Which of 16 crystals of three elements has a mean nearest-neighbour distance of 2.13 Å, within 0.03 Å? We calculate the mean nearest-neighbour distance one candidate at a time with vdW-DF-cx in SIESTA. For each candidate, the mean atomic mass is known in advance:

```
candidate  structure  mean atomic mass (u)
Hf3TaN4         R-3m                    97
TaVO5         P2_1/m                    45
ScCuSe2         R-3m                    67
ZnCd3O4         Pmm2                    58
Ca2PdO3         Immm                    39
AgGaS2         P-4m2                    60
OsSnSe        Pmn2_1                   129
PbSnS2          P4mm                    98
MgZn2O3         Imm2                    34
MoSeS          P-3m1                    69
La2NiO4       I4/mmm                    57
VMoBr6         P-31m                    78
Fe4Te3Se        P4mm                    86
SnSeS           P3m1                    77
V2MnFe        P4/mmm                    53
Cd2I3Cl         R-3m                   107
```

The choice is guided by earlier results for crystals of three elements, where a higher mean atomic mass mostly went along with a larger mean nearest-neighbour distance.

Candidate one: AgGaS2. Result: 2.37 Å. The last value is too high. A lower mean atomic mass points to Ca2PdO3, at 39 u, which gives 2.09 Å. Drawing a straight line through the two latest results gives a mean atomic mass of about 42 u. We take TaVO5, at 45 u the closest of those left, and get 1.80 Å. The rule of thumb fails for TaVO5, whose result moved away from the target. The mean atomic mass alone does not settle it, so we keep going. Because the result is too low, ZnCd3O4 is calculated next. Its mean atomic mass of 58 u is higher, and it yields 2.14 Å. This crystal meets the target, and the search ends after four runs.